# Finding the share of Te replaced by Se that gives GeTe (R3m) a target Poisson's ratio

The task is to find the share of Te replaced by Se at which GeTe (R3m) has a Poisson's ratio of 0.228, to within 0.001. The calculations use PBEsol in the unnamed code. Only 0, 25, 50, 75 and 100 % can be chosen as settings for a run.

Our first calculation is at 0 %. It gives 0.185. With the first run at one end of the range giving too low a value, the search can only continue toward the other end. The next step is 25 %, which yields 0.210.

The linear estimate from the two latest results is about 43 %. The closest setting to that is 50 %, which gives 0.225. The direction was right, the step too short. At 75 %, further on, the result is 0.228. The target is met at 75 %, where the result is 0.228. In all we needed four runs.